To identify, among 13 crystals of three elements, a crystal with a volume per atom of 15.8 Å³ to within 0.8 Å³, r2SCAN calculations in the unnamed code are carried out for one candidate after another.

For each candidate, the mean atomic mass is available beforehand, as shown below.

```
candidate	mean atomic mass (u)
GeSn4C3 (P-43m)	72.94
Zn3Te2Se (P3m1)	88.39
LaMg2Ge2 (P-3m1)	66.56
RbFeCl3 (P6_3/mmc)	49.53
TiAu7Pt (Imm2)	180.19
Y3AlN4 (Pm)	43.72
Cu2SnSb (P-6m2)	91.89
Tl3AsS3 (R3m)	112.03
In7Sb4As3 (Cm)	108.25
Na3CrI6 (P-31c)	88.24
ZrVN2 (Pmm2)	42.55
Nb3AlRu2 (P4/mmm)	84.64
PdSnH6 (R-3)	28.90
```

In earlier results for crystals of three elements, the mean atomic masses and volumes per atom have mostly risen together, a higher mean atomic mass usually meaning a larger volume per atom. The selection follows this pattern.

We begin with ZrVN2, which gives 10.5 Å³. The value lies below the target, and LaMg2Ge2, whose mean atomic mass of 66.56 u is higher, is tried next. The result is 25.1 Å³. A straight line through the last two results puts the target at a mean atomic mass of about 51.27 u. Of the remaining candidates, RbFeCl3 comes nearest (49.53 u), and it gives 25.8 Å³. The calculation for RbFeCl3 runs counter to the rule of thumb and takes the result further from the target. Clearly, the mean atomic mass is not the whole story, and the search continues. To lower the result, a candidate with a lower mean atomic mass is needed, and Y3AlN4 (43.72 u) is calculated next, giving 15.7 Å³. This is the crystal that was sought, and the search ends after four runs.